For BaZr2PbO6 (Pmm2), the question is which biaxial strain in the (001) plane gives a band gap of 3.14 eV, to within 0.01 eV. It is answered with PW91 calculations in SIESTA. Runs can be performed only at 0, +1, +2 and +3 %.

At 0 %, the first result is 3.24 eV.

The search began at one end of the range, where the value came out too high. Moving to the only side left, +2 % gives 3.06 eV.

Drawing a straight line through the last two results gives about +1.1 %, so the next run is at +1 %, the nearest setting. It gives 3.14 eV.

The result is close enough to the target, and no further runs are needed.